Question: at which pressure does the lattice parameter c of ScGaO3 (R3c) reach 13.75 Å, within 0.02 Å? I answer it with PBE calculations in ABINIT 10.8.3. The settings available to me are 0, 2.5, 5, 7.5 and 10 GPa, and no others.

The first setting I try is 0 GPa. Result: 13.93 Å. The last result is too high, and pressure usually shortens the lattice parameters. I therefore chose 2.5 GPa as the next setting. Result: 13.84 Å. Taking the last two points as a straight line puts the target at roughly 5.0 GPa, so I go to 5 GPa, the nearest setting. It gives 13.75 Å. Close enough to 13.75 Å. I stop the search after three runs.

I list the runs above again in the table, in the order in which they were made.

```json
[
  {"pressure (GPa)": 0, "c (Å)": 13.93},
  {"pressure (GPa)": 2.5, "c (Å)": 13.84},
  {"pressure (GPa)": 5, "c (Å)": 13.75}
]
```